## Setting the mean nearest-neighbour distance of Al2Ga6Te3Se3S2 (Pm) with the pressure: a worked example

We want the mean nearest-neighbour distance of Al2Ga6Te3Se3S2 (Pm) to equal 2.4291 Å, within 0.0020 Å. The setting we vary is the pressure. Each run is an r2SCAN+D3(BJ) calculation in GPAW. Keep in mind that only a few settings are available. They are 0, 1.5, 3, 4.5 and 6 GPa.

Our starting point is 0 GPa. There the calculation gives 2.4558 Å. The current value is too high. Here the physics helps, since pressure usually brings the atoms closer together. The next setting is therefore 1.5 GPa. It gives 2.4414 Å. The last two runs define a straight line. That line hits the target near 2.8 GPa. We run at 3 GPa, the nearest setting, and obtain 2.4285 Å. This is within the tolerance. So the search stops here.

Every run we made so far appears in the table below. The runs are listed from first to last.

```
pressure (GPa)  mean nearest-neighbour distance (Å)
0                                            2.4558
1.5                                          2.4414
3                                            2.4285
```